### Determination of the biaxial strain in the (001) plane at which PbF2 (fluorite) reaches a specified density

This entry records the search for the biaxial strain in the (001) plane at which the density of PbF2 (fluorite) reaches 8.112 g/cm³, within 0.020 g/cm³. Each run is a PET-OMAD-S calculation performed in UPET. Calculations are available only at the following settings: -2.4, -1.2, 0, +1.2 and +2.4 %.

A first calculation at 0 % returns 7.934 g/cm³.

So far the result is too low. It is known that stretching a crystal usually lowers its density. The search therefore moves to −2.4 %, which yields 8.108 g/cm³.

This is close enough to the target of 8.112 g/cm³ to satisfy the tolerance. The search therefore ends, having required two runs.